**HfSi5N8 (Pm): finding the biaxial strain in the (001) plane that gives the wanted volume per atom**

The question here is which biaxial strain in the (001) plane brings the volume per atom of HfSi5N8 (Pm) to 12.35 Å³, within 0.02 Å³. I ran GFN1-xTB in tblite to find it. The available runs cover 0, +1.2, +2.4 and +3.6 % and nothing in between.

Starting at +1.2 %, I obtain 12.19 Å³.

With the value too low, I used what is known from physics: stretching a crystal usually gives it more volume. That pointed me to +3.6 %, and the run gave 12.49 Å³.

By a linear estimate from the last two runs, the target lies near +2.5 %. I run the closest available setting, +2.4 %, and get 12.34 Å³.

That is close enough, so no further runs were needed.